Out of 11 films that contain magnesium, the aim was to find one with a minimum direct gap of 2.0 eV, allowing 0.1 eV. Candidates were calculated one after another with r2SCAN in GPAW 26.7.0. Each candidate's mean nearest-neighbour distance had been calculated earlier. The values were as follows.

| candidate | crystal structure | film | mean nearest-neighbour distance (Å) |
|---|---|---|---|
| MgCdHgTe3(010) | Imm2 | 4.6 Å | 2.750 |
| MgPbTeSe(11-20) | R3m | 8.5 Å | 2.694 |
| SrMgSe2(110) | P4/mmm | 11.8 Å | 2.806 |
| MgS(001) | rock salt | 7.8 Å | 2.554 |
| MgO(001) | rock salt | 6.3 Å | 2.096 |
| MgSnAs2(110) | I-42d | 8.6 Å | 2.574 |
| Mg2Ge(111) | antifluorite | 14.7 Å | 2.733 |
| MgCdSeS(11-20) | P3m1 | 4.2 Å | 2.431 |
| MgTe(10-10) | wurtzite | 4.0 Å | 2.718 |
| MgSe(001) | rock salt | 10.9 Å | 2.678 |
| MgC2(001) | I4/mmm | 16.9 Å | 1.567 |

Earlier data on films that contain magnesium showed a larger mean nearest-neighbour distance mostly paired with a smaller minimum direct gap. The next candidate was chosen with this in mind.

The first candidate was MgSe(001), whose minimum direct gap came out as 3.1 eV.

The last value exceeded the target, so SrMgSe2(110), with its larger mean nearest-neighbour distance of 2.806 Å, was calculated next, giving 1.8 eV.

Treating the last two results as lying on a straight line suggested a mean nearest-neighbour distance of about 2.786 Å, so MgCdHgTe3(010), with 2.750 Å, was calculated next, yielding 2.0 eV.

This crystal fell within the tolerance, so the search was complete after three runs.